### Finding the biaxial strain in the (0001) plane that gives Al2SbP (R3m) a target minimum direct gap

Goal: a minimum direct gap of 0.92 eV for Al2SbP (R3m), within 0.01 eV, by varying the biaxial strain in the (0001) plane. All runs use r2SCAN in GPAW. All calculations use structures relaxed earlier with PBEsol. Runs are possible only at -1.6, -0.8, 0, +0.8 and +1.6 %.

A first run at 0 % yields 0.85 eV.
The result lies below the target, and a single run gives no direction. The run at +0.8 % gives 0.80 eV.
From a straight line through the last two results, the target lies near -1.12 %. At -0.8 %, the closest available setting, the result is 0.89 eV.
The last two runs give a linear estimate of about -1.33 %, so the next run is at -1.6 %, the nearest available setting. It gives 0.92 eV.
The tolerance is met, which completes the search after four runs.